Exercise: at which biaxial strain in the (0001) plane does the minimum direct gap of SnSeS (P3m1) reach 0.940 eV, within 0.020 eV? We answer this with calculations using PW91 in FLEUR. The structures used here come from an earlier relaxation with PBE+D3(BJ). Calculations are available only at -0.5, 0, +0.5 and +1 %.

We start at 0 %. The result is 1.180 eV. The value exceeds the target. A second point is needed to see the trend. At +0.5 % we get 1.060 eV. A straight line through the last two runs reaches the target at about +1.00 %. The nearest setting available is +1 %. It gives 0.939 eV. The run at +1 % gives 0.939 eV, within the tolerance. The answer is +1 %, found after three runs.